## Mean nearest-neighbour distance of SnPbO3 (I4/mcm) as a function of biaxial strain in the (001) plane

Target: a mean nearest-neighbour distance of 2.1819 Å ± 0.0009 Å for SnPbO3 (I4/mcm). Setting varied: biaxial strain in the (001) plane. Method: rMS-RPBEl in VASP 6.6.1. Runs are available only at -1.5, -0.75, 0, +0.75 and +1.5 %.

Run 1 at 0 %: 2.1941 Å.

Because stretching a crystal usually moves its atoms apart, a value that is too high calls for a move toward −1.5 %. That run gives 2.1822 Å.

This meets the target of 2.1819 Å within the allowed deviation. No further runs are needed.